This search goes through 16 crystals that contain cadmium to find one with a bulk modulus of 104 GPa within 5 GPa. Candidates are calculated one by one using MACE-MPA-0 in MACE 0.3.16. For each candidate, the formation energy is known from previous calculations:

| candidate | formation energy (eV/atom) |
|---|---|
| Mg3Cd3SeS5 (P31m) | -1.0157 |
| Cd3Ni2AgPtSn3 (Pm) | -0.1316 |
| ZnAl4CdO8 (F-43m) | -2.6655 |
| ScCdSbS (R3m) | -0.5781 |
| ZnCdHg2S4 (Cm) | -0.4174 |
| MgCdO2 (Pmmn) | -1.9345 |
| Cd4Te2SeS (C2/m) | -0.3789 |
| Cd2Sn3O8 (C2/m) | -1.6289 |
| Be3CdO4 (I-42m) | -2.2293 |
| CdFe4P4S (I4/mmm) | 0.0981 |
| MgGa2In2CdO8 (Cm) | -1.8975 |
| HfTiCd2O6 (R3) | -2.5007 |
| Mg2CdSe2S (Imm2) | -1.0788 |
| BaCd3S4 (Pm-3m) | -0.7266 |
| Mg3Zn4CdTe8 (Pm) | -0.6324 |
| Zn2CdTeS2 (Imm2) | -0.6142 |

Among crystals that contain cadmium, a higher formation energy mostly goes with a lower bulk modulus, according to earlier results. That helps us decide which candidate to try. We start with MgCdO2, which gives 132 GPa. That is too high, so we move to a crystal with a higher formation energy: Cd2Sn3O8, at -1.6289 eV/atom. It gives 105 GPa. Its value is close enough to 104 GPa, which makes it the crystal we wanted. The search took two runs.